### Finding a target lattice parameter a among crystals of space group R-3c that contain oxygen

This section describes a search among 9 crystals of space group R-3c that contain oxygen for a lattice parameter a of 4.945 Å, allowing 0.010 Å. Candidates are calculated one at a time with PBEsol in the unnamed code. The mean atomic mass of each candidate is already known and is listed in the table below.

| candidate | mean atomic mass (u) |
|---|---|
| LaNiO3 | 49.1 |
| LaCoO3 | 49.2 |
| LaGaO3 | 51.3 |
| CdCO3 | 34.5 |
| LaAlO3 | 42.8 |
| TiHgO3 | 59.3 |
| TaAgO3 | 67.4 |
| LaMnO3 | 48.4 |
| LiNbO3 | 29.6 |

To guide the choice, we rely on earlier results for crystals of space group R-3c that contain oxygen: in these, a higher mean atomic mass is mostly found together with a larger lattice parameter a.

For LaCoO3, the first candidate, the calculation yields 5.404 Å. This is too high, so the next candidate should have a lower mean atomic mass. We take CdCO3, with a mean atomic mass of 34.5 u, and obtain 4.942 Å. The search ends with CdCO3, whose value of 4.942 Å meets the target after two runs.